Target mean nearest-neighbour distance within crystals that contain lanthanum

Among 11 crystals that contain lanthanum, one with a mean nearest-neighbour distance of 1.57 Å is sought. The tolerance is 0.01 Å. Calculations run one by one with SevenNet and SevenNet-l3i5. The candidates and their known mean atomic masses are listed below.

| candidate | mean atomic mass (u) |
|---|---|
| LaTa2AgO7 (P4/mmm) | 65.5 |
| LaNO4 (I4_1/amd) | 36.2 |
| NaLaZr2O6 (Imm2) | 44.0 |
| SrLa2TiO6 (R32) | 50.9 |
| La2TiFeO6 (P4/mmm) | 47.8 |
| La2NiO4 (Cmce) | 57.2 |
| La2NiSiO6 (P-1) | 46.1 |
| La2YTiO6 (P3m1) | 51.1 |
| SrLaPd4As4 (C2/m) | 95.2 |
| LaLuAl2O6 (R32) | 46.4 |
| LaYSc2O6 (I-42m) | 41.4 |

For crystals that contain lanthanum, the mean atomic mass and the mean nearest-neighbour distance tend to rise together. A higher mean atomic mass usually means a larger mean nearest-neighbour distance. The search uses this pattern. First, LaTa2AgO7 is calculated. It gives 2.12 Å. This is above the target. The next candidate should have a lower mean atomic mass. The choice is LaYSc2O6 (41.4 u), which gives 2.14 Å. The result for LaYSc2O6 moved away from the target. This runs against the rule of thumb. So the mean atomic mass is not all that counts. The search goes on. Since the value lies above the target, LaNO4 is chosen for its lower mean atomic mass of 36.2 u. Its result is 1.57 Å. This crystal meets the target of 1.57 Å. The search ends here.